# Finding the strain along [010] under uniaxial stress that gives HfTi2MoC4 (C2/m) a chosen uniaxial stress

The question: at which strain along [010] under uniaxial stress does the uniaxial stress of HfTi2MoC4 (C2/m) reach 6.8 GPa, within 0.9 GPa? Calculations with PET-OMAD-S in UPET answer it. Only the settings -2.4, -1.2, +1.2 and +2.4 % are open to us.

The starting point is -1.2 %. There the value is -4.6 GPa. So far the value is too low. We know that more stretching needs more tensile stress. The search therefore moves to +1.2 %. The result is 4.3 GPa. By a linear estimate, the target lies at about +1.9 %. The nearest setting available is +2.4 %, which yields 8.7 GPa. No available setting meets the target of 6.8 GPa. The neighbours +1.2 % and +2.4 % bracket it. Both results miss by more than the tolerance. The nearer one is +2.4 %, at 8.7 GPa. Between the two, a straight line crosses the target near +1.9 %.